Search over thickness of a film with (11-20) faces for a target mean nearest-neighbour distance of TaN (WC type)

At which thickness of a film with (11-20) faces does the mean nearest-neighbour distance of TaN (WC type) reach 2.1704 Å, within 0.0030 Å? PBEsol calculations in VASP 6.6.1 are used to find out. No settings other than 4.4, 7.3, 10.2 and 13.2 Å can be run.

At 7.3 Å, the first calculation yields 2.1341 Å. The value is too low, but a single point gives no direction. At 13.2 Å the result is 2.1687 Å. The tolerance is met, and the search concludes.